## Which pressure gives K2LuAgCl6 (Fm-3m) the wanted lattice parameter a

At what pressure does the lattice parameter a of K2LuAgCl6 (Fm-3m) reach 10.4674 Å, within 0.0200 Å? Calculations with PET-OMat-S in UPET answer the question. Runs were possible at a fixed set of values, namely 0, 1, 2 and 4 GPa.

The search begins at 0 GPa, which gives 10.5949 Å. The value stands too high at this point. Because pressure usually shortens the lattice parameters, the right move is clear. The search goes to 2 GPa. There it finds 10.3643 Å. The last two runs define a straight line. It hits the target at roughly 1.1 GPa. At 1 GPa, the nearest setting, the value is 10.4686 Å. It lies within the tolerance of the target. No further run is needed.

Here are all the runs, in the order they were carried out.

```
pressure (GPa),a (Å)
0,10.5949
2,10.3643
1,10.4686
```